For 13 crystals that contain oxygen, the question is which one has a density of 7.97 g/cm³, give or take 0.20 g/cm³. The density of each candidate is calculated in turn with r2SCAN in VASP.

Known values of mean atomic mass for all candidates are listed here.

| candidate | structure | mean atomic mass (u) |
|---|---|---|
| Sr3Hf2NbO9 | P4/mmm | 57.1 |
| BaBiO3 | R-3 | 78.9 |
| WTeO6 | P6/mmm | 50.9 |
| TaVO5 | Pm | 44.6 |
| Ti2VWO8 | Cmm2 | 38.2 |
| Sr3SnO | Pm-3m | 79.5 |
| Ta3NbO10 | P1 | 56.8 |
| NdGaO3 | cubic perovskite | 52.4 |
| Bi2O3 | P31c | 93.2 |
| Ba2LaNbO6 | C2/m | 60.2 |
| NiWPb2O6 | I4/m | 75.3 |
| YAl2BiO6 | P-3m1 | 44.8 |
| Cs2CaV4O12 | P4/mmm | 36.9 |

For crystals that contain oxygen, earlier results suggest that the density is mostly higher where the mean atomic mass is higher. Candidates are chosen with this in mind.

A first calculation for Ti2VWO8 yields a density of 5.95 g/cm³.

Too low. The search turns to Sr3Hf2NbO9, whose mean atomic mass of 57.1 u is higher, and finds 6.91 g/cm³.

A straight line through the last two results puts the target at a mean atomic mass of about 78.0 u. Of the remaining candidates, BaBiO3 comes nearest (78.9 u), and it gives 7.88 g/cm³.

This is the crystal that was looked for, so the search ends here.